The task: find the biaxial strain in the (10-10) plane that gives InBAsP (P3m1) a mean nearest-neighbour distance of 2.1554 Å, within 0.0010 Å. We calculate with PBEsol in VASP 6.6.1. The runs exist for -1.6, -0.8, 0, +0.8 and +1.6 %, and for no other settings.

The search starts at 0 %, with a result of 2.1477 Å. Here stretching a crystal usually moves its atoms apart. Our result is too low, so +1.6 % is the sensible next step. It yields 2.1551 Å. This is close enough. We end the search here.